We look for the pressure at which CaLaTi2O6 (Fm-3m) has a lattice parameter a of 7.836 Å, within 0.004 Å. All runs use PBE+U+SOC in the unnamed plane-wave code. Calculations can be run at 0, 1.5, 3, 4.5 and 6 GPa and at no other settings.

Starting at 4.5 GPa gives 7.796 Å.

So far the result is too low, and pressure usually shortens the lattice parameters. The search therefore moves to 1.5 GPa, giving 7.838 Å. That lies within tolerance of the target of 7.836 Å. The search ends after two runs.